## Search over pressure for a target lattice parameter a of Bi (R-3m)

At which pressure does the lattice parameter a of Bi (R-3m) come to 4.43 Å, within 0.01 Å? Runs with PET-OMAD-S in UPET were made to find out. No runs were possible between or beyond the listed settings, which were 0, 1, 2 and 4 GPa.

A first run at 0 GPa gave 4.52 Å.
So far the value had been too high. It is known that pressure usually shortens the lattice parameters. On that basis 1 GPa was chosen next, and it gave 4.50 Å.
The last two runs, joined by a straight line, met the target near 4.5 GPa. The next run used 4 GPa, as near as was available, and gave 4.43 Å.
With this the target was reached within the tolerance. The search took three runs in total.

The table below records every run in the order in which it was carried out.

| pressure (GPa) | a (Å) |
|---|---|
| 0 | 4.52 |
| 1 | 4.50 |
| 4 | 4.43 |